We look for the share of As replaced by P at which Al3AgAs2Te2 (P-4m2) has a lattice parameter a of 4.122 Å, within 0.005 Å. The runs use PET-OMat-S in UPET. The set of settings for which results can be obtained is limited to 0, 25, 50, 75 and 100 %.

The first run, at 75 %, gives 4.101 Å. Too low. To find the direction, a second run follows at 50 %, with the result 4.125 Å.

This meets the target: at 50 %, the value is 4.125 Å. The search took two runs. The interpolated setting for exactly 4.122 Å is about 53.1 %.